Target: a transverse speed of sound of 1.51 km/s, within 0.09 km/s. Candidates: 13 crystals of two elements. Method: PET-OMat-S in UPET 0.3.1, one candidate at a time.

For each candidate, the volume per atom is known from earlier calculations. The table shows these values.

| candidate | volume per atom (Å³) |
|---|---|
| NiH (rock salt) | 6.40 |
| RuS2 (Pa-3) | 15.03 |
| NbAs (I4_1md) | 17.87 |
| Cu3Rh (Cmmm) | 12.52 |
| HgP2 (P4_32_12) | 23.84 |
| HfRu (CsCl type) | 17.04 |
| MnGa2 (P4/mmm) | 16.12 |
| PdRu (P4/mmm) | 14.43 |
| SnC3 (P-4m2) | 10.39 |
| V2Se5 (Pbam) | 23.86 |
| PdS (P4_2/mmc) | 19.32 |
| NaAs (P2_12_12_1) | 24.91 |
| Al2Ru (I4/mmm) | 14.01 |

In earlier results for crystals of two elements, the volume per atom and the transverse speed of sound mostly move in opposite directions. A larger volume per atom points to a lower transverse speed of sound. This guides the search. We start with NiH. It gives 2.76 km/s. Above the target, so we move to a larger volume per atom. Al2Ru has 14.01 Å³ and gives 4.19 km/s. The result for Al2Ru moved away from the target, against the rule of thumb. So volume per atom is not all that counts. The search goes on. Since the last result is too high, tried NaAs (a larger volume per atom, 24.91 Å³) and got 1.55 km/s. This is the one that was looked for. The search stops after three runs.